The mean nearest-neighbour distance of ZnCdSeS (P3m1) depends on the pressure. We seek the setting that gives 2.40 Å, within 0.01 Å, using calculations with LDA in CP2K 2026.2. The admissible settings for a run are 0, 2, 4 and 6 GPa. No other values can be treated.

At 0 GPa, the initial run gives 2.42 Å. We know from physics that pressure usually brings the atoms closer together. With the present value too high, the appropriate next setting is 4 GPa, and the calculation there gives 2.37 Å. Drawing a straight line through the two most recent points, we expect the target at roughly 1.6 GPa. The closest setting we can use is 2 GPa. It gives 2.40 Å. The result is within the tolerance, so the target of 2.40 Å is met and no further runs are needed.